### The minimum direct gap of crystals that contain sulfur: locating a target value

The question to be answered is which of 12 crystals that contain sulfur has a minimum direct gap of 1.41 eV, within 0.08 eV. The minimum direct gap is calculated for one candidate at a time with HSE06@PBE in GPAW. Prior to these calculations, each crystal structure was relaxed with PBE. Below, each candidate is listed together with its known mean atomic mass.

```
candidate          mean atomic mass (u)
ZrAg2WS6 (R3)                      68.3
KNbSO2 (P4mm)                      39.2
Zn2Cd2SeS3 (P3m1)                  66.3
Be3HgS4 (Cm)                       44.5
CdHgTeS (P2)                      118.2
Mg3HgSeS3 (P3m1)                   56.1
Ge6TeSe3S2 (Cm)                    72.0
Cd5HgSe4S2 (P3m1)                  95.2
BaAg2SnS4 (I222)                   75.0
SnSeS (R3m)                        76.6
CdPbS2 (P3m1)                      95.9
Pb2SeS (Pmmn)                     131.4
```

The selection is guided by earlier results for crystals that contain sulfur, in which a higher mean atomic mass mostly accompanies a smaller minimum direct gap.

A first calculation is made for BaAg2SnS4, giving 2.01 eV.

A value above the target calls for a crystal with a higher mean atomic mass. The choice falls on Cd5HgSe4S2 (95.2 u), which yields 1.04 eV.

As the result is too low, SnSeS is taken next, its mean atomic mass of 76.6 u being lower. The calculation gives 1.36 eV.

This crystal is therefore the one sought, and the search is ended.